# Finding the biaxial strain in the (001) plane that gives SiGe (I-4m2) the minimum direct gap I want

To find the biaxial strain in the (001) plane at which SiGe (I-4m2) has a minimum direct gap of 1.187 eV (within 0.008 eV), I ran a series of HSE06@PBE calculations with GPAW 26.7.0. The geometries used here come from an earlier relaxation with PBEsol. Runs are only possible at -2.4, -1.6, -0.8 and 0 %, so the answer has to come from one of those settings.

The search begins at 0 %, which gives 1.123 eV. The first run used the setting at the very end of the range, and its result was too low, so the search continued with the settings on the only side left, beginning with -1.6 %. It gave 1.201 eV.

The target lies between the results at -1.6 % and 0 %, so the next run is at -0.8 %, in between, and it gives 1.163 eV. Both -1.6 % and -0.8 % were run, and the target of 1.187 eV sits between their results, but neither is close enough to count. Of the two, -1.6 % is closer at 1.201 eV. Drawing a straight line between the two results gives an estimate of about -1.31 %.